Locating a desired formation energy among crystals that contain barium

Calculations with PBE in VASP, performed for one candidate at a time, were used to find which of 11 crystals that contain barium has a formation energy of −0.56 eV/atom, within 0.10 eV/atom. The volume per atom of each candidate, known from earlier calculations, is listed in the following table.

```
candidate	structure	volume per atom (Å³)
BaSr2AsP	P4mm	41.8
Ba2Mn2BiSb3	Immm	31.3
Ba2Co6P5	I4/mmm	16.2
BaZr2SnO6	I-42m	14.7
BaNiBi	Pnma	26.9
BaCuF3	cubic perovskite	15.7
BaGa5	P6/mmm	23.2
BaTiH2Se2	Pmm2	17.3
Ba2MgNi4Ge4	Cmcm	19.2
BaTi2PbO6	I4mm	14.2
BaAl2Si2	Pnma	23.5
```

In earlier results for crystals that contain barium, those with a larger volume per atom were mostly found to have a higher formation energy, and the candidates were selected accordingly.

1. Starting with BaTi2PbO6, we obtain a formation energy of −2.72 eV/atom.
2. The result falls short of the target. Moving to a larger volume per atom, we calculated Ba2Mn2BiSb3 (31.3 Å³) and obtained −0.53 eV/atom.

Since its value matches the target of −0.56 eV/atom within the tolerance, this crystal is the one that was looked for.